### Selecting a crystal with a target mean nearest-neighbour distance from crystals that contain gold

To identify a crystal with a mean nearest-neighbour distance of 2.9393 Å (tolerance 0.0100 Å) among 10 crystals that contain gold, PBE calculations were run in VASP 6.6.1 for one candidate at a time. The following table gives the mean atomic mass of each candidate, which was available beforehand.

| candidate | structure | mean atomic mass (u) |
|---|---|---|
| TiAu2MoO6 | P4/mmm | 63.4 |
| AuHg3 | Pm-3n | 199.7 |
| LiAu | NiAs type | 102.0 |
| InAuSn3 | Cc | 133.6 |
| GaIn3Ag3Au | Amm2 | 116.8 |
| Ag3Au3Sn2 | R-3m | 144.0 |
| AgAuPd6Sn4 | P-3m1 | 118.2 |
| MgAg2Au | Heusler | 109.3 |
| Ag4AuBi | C2 | 139.6 |
| In8AuPd | C222 | 122.2 |

The choice was guided by earlier results for crystals that contain gold, in which a higher mean atomic mass mostly went with a larger mean nearest-neighbour distance. A first calculation for MgAg2Au yielded a mean nearest-neighbour distance of 2.8574 Å. Since the value fell short of the target, the next candidate had a higher mean atomic mass. This was AgAuPd6Sn4 (118.2 u), which gave 2.7646 Å. The result of AgAuPd6Sn4 did not follow the expected trend and moved away from the target. This indicated that the mean atomic mass did not account for everything, and the search proceeded. The next candidate, Ag4AuBi, was chosen for its higher mean atomic mass of 139.6 u, because the previous value was too low. It gave 2.9477 Å. With this result, the crystal that was looked for had been found.